**Crystals that contain aluminium screened for a prescribed effective hole mass**

Among 11 crystals that contain aluminium, the one with an effective hole mass of 0.50 mₑ, within 0.01 mₑ, is sought. The effective hole mass is calculated with PBEsol in FLEUR for one candidate at a time. These calculations were performed on structures that had already been relaxed at the PBE level.

Values of band gap from earlier calculations are given for each candidate in the following table.

```
candidate,band gap (eV)
Al3AsP2 (Imm2),1.4
Al3InAs4 (P-43m),1.1
YSc4Al2N7 (C2/m),0.3
GaAlN2 (P-4m2),2.6
Y2AlGaO6 (R-3),4.6
Al3InSb2As2 (Cmm2),0.4
YAlN2 (P4/mmm),0.3
Al2SbAs (P-4m2),0.6
Sc2AlGaN4 (P-1),1.0
Sc4Al3N7 (C2/m),0.6
Al4As3P (P-43m),1.3
```

The choice of candidates is guided by earlier results for crystals that contain aluminium, in which a larger band gap mostly goes with a larger effective hole mass.

As the first candidate, Al4As3P is calculated, and its effective hole mass comes out as 0.25 mₑ. The last result falls short of the target. A candidate with a larger band gap is therefore calculated: GaAlN2 (2.6 eV), which yields 0.50 mₑ. This crystal is therefore accepted as the one looked for, and the search is concluded.